# Tuning the minimum direct gap of MoS2 (P6_3/mmc) by biaxial strain in the (0001) plane

This search concerned the biaxial strain in the (0001) plane needed for MoS2 (P6_3/mmc) to reach a minimum direct gap of 1.96 eV, within 0.04 eV. The minimum direct gap was calculated with HSE06, using PySCF. Prior to these calculations, PBE+D3(BJ) had been used to relax the crystal structures. Runs could be performed only at -3, -1.5, 0, +1.5 and +3 %.

At 0 %, the first run gave 2.34 eV. The value lay above the target, but one run did not indicate the direction of change. A second run at -1.5 % gave 2.55 eV.

A straight line through the last two runs reached the target at about +2.7 %. The nearest available setting was +3 %, which gave 1.97 eV. The search was therefore finished, having reached 1.96 eV within the tolerance.

For reference, the runs were gathered in the following table in chronological order.

| strain (%) | minimum direct gap (eV) |
|---|---|
| 0 | 2.34 |
| -1.5 | 2.55 |
| 3 | 1.97 |